**Tuning the volume per atom of TaCo2Ir (P4/mmm) by pressure**

This memo records a search for the pressure at which TaCo2Ir (P4/mmm) reaches a volume per atom of 12.49 Å³, give or take 0.03 Å³. All runs use PBEsol in CP2K 2026.2. Only the following settings can be run: 0, 5, 10 and 15 GPa.

The first run, at 0 GPa, gives 12.68 Å³.

The value so far is too high. Since pressure lowers the volume per atom, I moved to 5 GPa, which gave 12.48 Å³. That is within tolerance, so I stopped there.